Calculations with PBEsol in the unnamed code, done one candidate at a time, were used to find which of 14 crystals that contain zirconium has a c-axis Drude plasma energy of 4.642 eV, within 0.100 eV. Known volumes per atom from earlier calculations, per candidate:

```
candidate  structure  volume per atom (Å³)
ZrTaV2Ge2       P4mm                 15.62
ZrIn          P4/nmm                 22.39
Zr2CN          P-3m1                 12.28
ZrTiC            R3m                 14.74
ZrTaN2         P-6m2                 11.02
ZrHfTiN3        P3m1                 10.86
ZrAg          P4/nmm                 19.38
ZrTiN2         P-6m2                 10.55
ZrAu          P4/nmm                 19.33
ZrRuN         P4/nmm                 13.65
ZrMoGe2         R-3m                 17.94
Zr3CN            R3m                 14.71
ZrCu          P4/nmm                 16.84
ZrTiN         P4/nmm                 13.56
```

Earlier results for crystals that contain zirconium show that those with a larger volume per atom mostly have a lower c-axis Drude plasma energy. That guides the choice here.

First candidate: ZrAu, with a c-axis Drude plasma energy of 4.136 eV. Too low. Moving to a smaller volume per atom, I ran ZrMoGe2 (volume per atom 17.94 Å³) and got 2.520 eV. The result for ZrMoGe2 moved away from the target, against the rule of thumb, so volume per atom is not the only factor. Since the value is too low, a smaller volume per atom is needed. ZrTiN, with 13.56 Å³, gives 4.661 eV. This crystal meets the target within the tolerance. Total: three runs.